Tuning the minimum direct gap of Al2GaN3 (P3m1) by shear strain between [11-20] and [1-100]

The question is which shear strain between [11-20] and [1-100] brings the minimum direct gap of Al2GaN3 (P3m1) to 2.630 eV, within 0.009 eV. It is answered by PBE calculations carried out with GPAW. Runs are available at 0, +1.5, +3 and +4.5 % and at no intermediate or further settings.

At 0 %, the first calculation gives 2.749 eV. The first run used a setting at one end of the available range, and the result was too high. Only settings on one side are therefore left, and +3 % was run next. It gave 2.632 eV. This is sufficiently close to the target of 2.630 eV, so the search ends after two runs.